Which of 11 crystals of three elements has a density of 4.8 g/cm³, within 0.1 g/cm³? We calculate the density one candidate at a time with PBEsol in VASP 6.6.1.

We already have the mean atomic mass for all candidates, as listed below.

| candidate | structure | mean atomic mass (u) |
|---|---|---|
| MgSc2Se4 | spinel | 61 |
| ScAl2N3 | Cmc2_1 | 23 |
| Mg2BeS3 | P-6m2 | 26 |
| ScAlH6 | P1 | 10 |
| CsPbP | P1 | 124 |
| Ga7ReAs8 | P1 | 80 |
| GaIn7As8 | F-43m | 92 |
| LiNbO3 | R-3 | 30 |
| NaRhTe | P-6m2 | 84 |
| Ba2AsP3 | Pmm2 | 74 |
| CsPbBr3 | R-3m | 116 |

Earlier results give us a hint for crystals of three elements. Those whose mean atomic mass is higher mostly have a density that is higher, so we pick candidates with that in mind.

1. The search begins with GaIn7As8, which gives 5.6 g/cm³.
2. Too high. We move to Ba2AsP3, whose mean atomic mass is lower at 74 u, and get 4.7 g/cm³.

That meets the target of 4.8 g/cm³, and this crystal is the one we were after.